### The bulk modulus across crystals of space group Pmn2_1 and the search for a target value

The study searches 14 crystals of space group Pmn2_1 for one with a bulk modulus of 44 GPa, within 5 GPa. We compute the bulk modulus for one candidate after another, using PBEsol in VASP.

Each candidate already has a calculated mean nearest-neighbour distance, shown in the table.

| candidate | mean nearest-neighbour distance (Å) |
|---|---|
| GaAlAs2 | 2.453 |
| FeSbI | 2.515 |
| FeAsI | 2.406 |
| HgCdSe2 | 2.645 |
| Ga2SbAs | 2.496 |
| CdTeO4 | 1.904 |
| GaHO2 | 1.380 |
| InHO2 | 1.433 |
| B2PN | 1.673 |
| ScAlAsP | 2.435 |
| Cd2TeSe | 2.678 |
| AlGa2SbAs2 | 2.482 |
| AlHO2 | 1.361 |
| FeTeS | 2.329 |

Earlier results for crystals of space group Pmn2_1 show that those with a larger mean nearest-neighbour distance mostly have a lower bulk modulus. This guides the choice of candidates. For FeTeS, the first candidate, we obtain a bulk modulus of 132 GPa. Too high. The next candidate, Cd2TeSe, has a larger mean nearest-neighbour distance (2.678 Å) and yields 46 GPa. It is the crystal the search is after, so no further candidate is checked.